Among 11 sheets that contain tellurium, one with an electron affinity of 4.026 eV, within 0.050 eV, was sought by calculating candidates in sequence with VASP 6.6.1 and HSE06. All structures had first been relaxed using PBE+D3(BJ).

Earlier calculations give the band gap for every candidate, as shown below.

| candidate | form | band gap (eV) |
|---|---|---|
| W2TeSe3 | 2 layers | 1.525 |
| Al2TeSe | 2 layers | 2.054 |
| WMoTe2Se2 | single layer | 1.787 |
| Mo2TeS3 | 2 layers | 1.627 |
| InBiTeSe2 | single layer | 0.965 |
| MnBi2Te4 | 2 layers | 0.979 |
| Sc2Te3 | 3 layers | 0.931 |
| MoTe4Br | single layer | 1.618 |
| ZrGeTe4 | 2 layers | 0.971 |
| WMoTe4 | single layer | 1.655 |
| InCuTe2 | 3 layers | 1.079 |

For sheets that contain tellurium, earlier results indicate that the electron affinity is mostly smaller where the band gap is larger. I chose the candidates accordingly. A first calculation for W2TeSe3 gave 3.315 eV. This is too low, so I turned to a crystal with a smaller band gap: InBiTeSe2, whose band gap is 0.965 eV. It gave 4.710 eV. This is too high, so I turned to a crystal with a larger band gap: InCuTe2, whose band gap is 1.079 eV. It gave 3.762 eV. A straight line through the last two results put the target at a band gap of about 1.047 eV. Of the remaining candidates, MnBi2Te4 came nearest (0.979 eV) and gave 3.829 eV. The value was too low. ZrGeTe4 has a smaller band gap (0.971 eV) and gave 4.005 eV. That places the crystal within the tolerance, and the search among the candidates ended there.